Screening of crystals that contain indium by band gap

To identify which of 15 crystals that contain indium had a band gap of 0.944 eV within 0.080 eV, the candidates were calculated individually with HSE06 in VASP. These calculations were performed on structures relaxed in advance with r2SCAN.

The table below gives the known mean atomic mass of each candidate.

| candidate | structure | mean atomic mass (u) |
|---|---|---|
| GaIn7Sb8 | P-4m2 | 115 |
| In2AsP | P3m1 | 84 |
| Y3AlInN5 | R3m | 48 |
| Ga2In3Sb5 | C2 | 109 |
| In2AsP | P4/mmm | 84 |
| Sc4AlInN6 | C2/m | 34 |
| LiInC | half-Heusler | 45 |
| Ga2In3As5 | C2 | 86 |
| Ga2InN3 | Imm2 | 49 |
| AlGa2In2Sb5 | C222_1 | 100 |
| In3AsN2 | Cmc2_1 | 75 |
| Sc3Al3Ga2In3BN12 | P3 | 37 |
| ScGa2InSe6 | P-3m1 | 77 |
| Ga4InAg3S8 | P4/m | 61 |
| GaIn2AsP2 | P3m1 | 73 |

The choice of candidates was guided by earlier results for crystals that contain indium, in which the band gap was mostly smaller where the mean atomic mass was higher.

For Sc4AlInN6, the first candidate, the calculated band gap was 2.062 eV.

To lower the result, a candidate with a higher mean atomic mass was selected, namely GaIn2AsP2 (73 u). It gave 0.816 eV.

Being too low, the result led to the choice of Ga4InAg3S8, a crystal with a lower mean atomic mass of 61 u, which yielded 0.980 eV.

This crystal satisfied the requirement of 0.944 eV, and the search closed after three runs.